We have 13 films that contain oxygen and want one with an electron affinity of 4.587 eV, give or take 0.200 eV. The electron affinity is obtained from r2SCAN+D3(BJ) calculations in the unnamed plane-wave code, for one candidate after another. For reference, the table below lists the band gap of every candidate, taken from earlier calculations.

| candidate | crystal structure | film | band gap (eV) |
|---|---|---|---|
| KClO3(11-20) | R3m | 17.1 Å | 5.58 |
| Al2O3(10-11) | R-3c | 7.9 Å | 4.63 |
| YTaO4(010) | P2/c | 5.5 Å | 5.31 |
| Sr2SnO4(110) | Cmce | 13.0 Å | 2.93 |
| ZnAlInO4(11-20) | R3m | 6.6 Å | 2.39 |
| ZnGeO3(11-20) | R-3 | 5.0 Å | 2.67 |
| GeO2(10-11) | P3_121 | 3.4 Å | 1.53 |
| CO2(001) | P4_12_12 | 8.5 Å | 6.32 |
| LiTaO3(11-20) | R3c | 7.7 Å | 3.59 |
| SnO2(110) | rutile | 10.2 Å | 1.34 |
| NbAlO4(010) | Pbcn | 5.6 Å | 4.35 |
| RbSrCO3F(11-20) | P-6m2 | 5.3 Å | 4.23 |
| Ga2O3(100) | Pbcn | 11.0 Å | 2.98 |

Among films that contain oxygen, a larger band gap has mostly gone together with a smaller electron affinity in earlier results, and we use this to choose.

Our first choice is Ga2O3(100). Its electron affinity is 3.813 eV. That is too low, so next we take a crystal with a smaller band gap: ZnGeO3(11-20), whose band gap is 2.67 eV. It gives 4.657 eV. The result for ZnGeO3(11-20), 4.657 eV, lies within the tolerance, so we stop here.